Which biaxial strain in the (010) plane brings the mean nearest-neighbour distance of YSc3AlN5 (Imm2) to 2.2174 Å, within 0.0020 Å, was established by successive MACE-MPA-0 calculations with MACE. Only the settings -1.2, 0, +1.2 and +2.4 % can be examined, as the runs are restricted to these values.

The value obtained at -1.2 %, the starting point, is 2.1814 Å. It is known that stretching a crystal usually moves its atoms apart. As the result so far was too low, the search continued with 0 %, yielding 2.2024 Å.

The straight line connecting the two latest results crosses the target at about +0.9 %, and the nearest available choice, +1.2 %, gives 2.2178 Å. That result falls within the tolerance, which brought the search to an end.